Which of 11 films that contain selenium reaches a surface energy of 0.36 J/m², within 0.02 J/m²? PBEsol calculations in Quantum ESPRESSO 7.5 test one candidate at a time.

The table lists the mean nearest-neighbour distance of each candidate, as known from earlier calculations.

| candidate | crystal structure | film | mean nearest-neighbour distance (Å) |
|---|---|---|---|
| Pd4Se(001) | P-42_1c | 8.5 Å | 2.445 |
| Cd3Hg2Se5(100) | I-4m2 | 4.3 Å | 2.569 |
| Cs2Se(001) | Pnma | 21.4 Å | 3.474 |
| Cd3HgTe3Se(11-20) | R3m | 6.8 Å | 2.715 |
| ZnCd3Se4(11-20) | P3m1 | 6.3 Å | 2.518 |
| Hg2TeSe(010) | Pmc2_1 | 7.7 Å | 2.674 |
| LiNiSeS(11-20) | P3m1 | 5.2 Å | 2.276 |
| Zn2Cd3Se2S3(11-20) | R3m | 6.1 Å | 2.379 |
| InAgSe2(100) | P4/nmm | 3.9 Å | 2.541 |
| Pb3SeS2(001) | Immm | 19.0 Å | 2.862 |
| Cd2SeS(11-20) | R-3m | 3.9 Å | 2.512 |

Earlier results for films that contain selenium show that a larger mean nearest-neighbour distance mostly goes with a lower surface energy, which guides the choice. Starting with InAgSe2(100), the calculated surface energy is 0.17 J/m². Since the result falls short of the target, the next candidate is chosen with a smaller mean nearest-neighbour distance. This is Pd4Se(001), with a mean nearest-neighbour distance of 2.445 Å, and its calculation yields 1.45 J/m². A straight line through the last two results puts the target at a mean nearest-neighbour distance of about 2.527 Å. Of those left, ZnCd3Se4(11-20) comes nearest (2.518 Å) and gives 0.31 J/m². The linear estimate from the last two results is a mean nearest-neighbour distance of about 2.515 Å. The closest remaining candidate is Cd2SeS(11-20), at 2.512 Å: 0.44 J/m². Search closed without a match. The results so far and the search rule place the wanted crystal at a mean nearest-neighbour distance between 2.512 Å and 2.518 Å, but none of the untried candidates falls in that range. The closest result was that of ZnCd3Se4(11-20), at 0.31 J/m².